Finding a target band gap among crystals of three elements

Question for this entry: which of the 10 crystals of three elements reaches a band gap of 1.167 eV (within 0.200 eV)? Each candidate gets its own G0W0@PBE calculation in VASP. The crystal structures had been relaxed with PBEsol before these calculations.

For each candidate I already have the mean atomic mass:

| candidate | structure | mean atomic mass (u) |
|---|---|---|
| SrCa3F8 | Pm-3m | 29.99 |
| ZnCd2Te3 | P3m1 | 112.17 |
| CaTa2O6 | P-31m | 55.33 |
| Al2CO | P-6m2 | 20.49 |
| BaTeSe | Fmmm | 114.63 |
| GaBAs2 | P-4m2 | 57.59 |
| SrMgS2 | R-3m | 44.01 |
| ZrSiO4 | Cmmm | 30.55 |
| NaCoO2 | R-3m | 28.48 |
| TiFeTe | half-Heusler | 77.10 |

Among crystals of three elements, a higher mean atomic mass has mostly gone with a smaller band gap in earlier results, so I let that guide the choice.

1. Candidate 1 is CaTa2O6. Result: 5.954 eV.
2. That is too high, so next is a crystal with a higher mean atomic mass: ZnCd2Te3, at 112.17 u. It gives 1.428 eV.
3. To bring the value down I chose BaTeSe, whose mean atomic mass of 114.63 u is higher. Its result is 1.153 eV.

This is within tolerance, so the search ends here after three runs.